Here we look for a crystal with an ionisation energy of 5.0 eV, within 0.1 eV, among 10 sheets that contain molybdenum. One candidate at a time is calculated with PBE+D3(BJ) using the unnamed plane-wave code. From earlier calculations we already know the band gap of each candidate. The table lists them.

| candidate | form | band gap (eV) |
|---|---|---|
| W2MoS6 | single layer | 1.8 |
| MoSeS | single layer | 1.6 |
| MoS2 | 2 layers | 1.2 |
| W4MoS10 | single layer | 1.9 |
| MoSe2 | 3 layers | 0.9 |
| WMoSe2S2 | 5 layers | 0.9 |
| WMoS4 | single layer | 1.8 |
| NbReMoS6 | single layer | 1.2 |
| CdMoTeO6 | single layer | 3.3 |
| Re2WMo2S10 | single layer | 0.3 |

Earlier results for sheets that contain molybdenum show that those with a larger band gap mostly have a higher ionisation energy. We can use this to guide the choice.

As a first try, Re2WMo2S10 gives 4.7 eV. This is too low, so a crystal with a larger band gap is taken next: MoSe2, with 0.9 eV. It gives 5.0 eV. That value is close enough to the target of 5.0 eV, and this crystal is the one the search was after. It took two runs.